### Which of the crystals that contain ruthenium has the wanted mean nearest-neighbour distance

There are 10 crystals that contain ruthenium to choose from. We want one whose mean nearest-neighbour distance is 1.976 Å, within 0.010 Å, and we calculate one candidate at a time with PET-OMAD-S in UPET 0.3.1. The mean atomic mass is already known for every candidate. It is listed below.

\begin{tabular}{lrr}
\hline
candidate & structure & mean atomic mass (u) \\
\hline
LaRu2As2 & I4/mmm & 98 \\
HfTiRu2O8 & P2/m & 46 \\
RuAsS & P2\_1/c & 69 \\
TaRu3 & Cu3Au type & 121 \\
LuRuB & P-62m & 96 \\
ScRuGe & P-62m & 73 \\
RhRu & P4/mmm & 102 \\
RuW & P4/nmm & 142 \\
PtRu5 & P-6m2 & 117 \\
RuMoGe2 & P2\_1 & 86 \\
\hline
\end{tabular}

We can make use of earlier results for crystals that contain ruthenium. In those, the mean atomic mass and the mean nearest-neighbour distance mostly rise together, so a higher mean atomic mass points to a larger mean nearest-neighbour distance.

First in line is RhRu. The calculated mean nearest-neighbour distance is 2.656 Å.

We are above the target, so the next crystal should have a lower mean atomic mass. HfTiRu2O8 fits, with 46 u, and gives 1.977 Å.

We are now within the tolerance, so this is the crystal the search was meant to find.